At which thickness of a film with (001) faces does the density of states near the Fermi level of Fe2Ni (I4/mmm) come to 0.873 states/eV per atom, within 0.007 states/eV per atom? Runs with PBE in GPAW 26.7.0 were made to find out. Only the settings 5.5, 11.1, 16.6 and 22.2 Å were available for the runs.

The first run, at 11.1 Å, gave 0.941 states/eV per atom. Too high so far. One run alone could not show the direction, and a second was made at 22.2 Å, with 0.874 states/eV per atom. The value lay within the tolerance, which ended the search.